Band gap of RbCl (CsCl type) as a function of biaxial strain in the (111) plane

Target: a band gap of 7.43 eV ± 0.01 eV for RbCl (CsCl type). Parameter varied: biaxial strain in the (111) plane. Method: G0W0@PBE, ABINIT. No relaxation was performed at this stage. The structures had already been relaxed with PBE. Only the settings 0, +1, +2 and +3 % are available for the calculations.

Starting at 0 %, the calculation yields 7.51 eV. The first run used an end setting of the range and its result was too high, so only settings on one side remain. The next is +1 %, which gives 7.48 eV.

Estimate (straight line through the last two runs): about +2.7 %. Next run at +3 %, nearest available. Result: 7.39 eV. Drawing a straight line through the two latest results puts the target near +2.1 %, so the next run is at +2 %. It gives 7.43 eV. This meets the target of 7.43 eV within the tolerance, and the search stops here.